# Pressure as a control on the lattice parameter c of La2NiSnO6 (P4/mmm)

We sought the pressure at which the lattice parameter c of La2NiSnO6 (P4/mmm) reached 8.0568 Å to within 0.0050 Å, using MACE-MPA-0 calculations in MACE. Runs were possible only at 0, 1.5, 3, 4.5 and 6 GPa.

At 1.5 GPa, the first result was 8.1181 Å.
The result so far was too high. It is known that pressure usually shortens the lattice parameters, so 3 GPa was chosen next and gave 8.0914 Å.
From a straight line through the last two points, the target lay at about 4.9 GPa. The run at 4.5 GPa, the nearest setting, gave 8.0662 Å.
The last step went the right way but not far enough, so the next run was at 6 GPa. It gave 8.0426 Å.
No setting met the tolerance. The target of 8.0568 Å lay between the results for 4.5 GPa and 6 GPa, which are neighbouring settings, but neither was close enough. The closest was 4.5 GPa, at 8.0662 Å, and a straight line between the two results reached the target at about 5.1 GPa.